The Debye temperature is to be calculated with PBEsol in the unnamed plane-wave code, one crystal at a time, until one of 12 crystals of space group Fm-3m is found with a value of 192.1 K, within 10.0 K. The following values of volume per atom come from earlier calculations on the candidates.

```
candidate,volume per atom (Å³)
Sr2HfGeO6,12.257
K2WCl6,25.276
KBaTa2O6,13.077
Na6CdBr8,27.564
Ni6Cu2C,10.155
Cs2LiLaF6,17.825
Y6Al2C,24.502
AlRh7,13.467
Sr2LiReO6,11.901
AlIr7,13.960
Mg2Sc6N,20.577
In2Ni6C,11.673
```

In earlier results for crystals of space group Fm-3m, those with a larger volume per atom mostly had a lower Debye temperature. This trend is used to decide which candidate to try next.

We start with Sr2LiReO6. Its Debye temperature comes out as 436.0 K. Because the last result exceeds the target, Y6Al2C is taken next for its larger volume per atom of 24.502 Å³. Its result is 359.2 K. The result lies above the target, which points to a larger volume per atom. The next candidate is Na6CdBr8, with 27.564 Å³, and it gives 185.6 K. The deviation is within the tolerance. The crystal sought has therefore been found after three runs.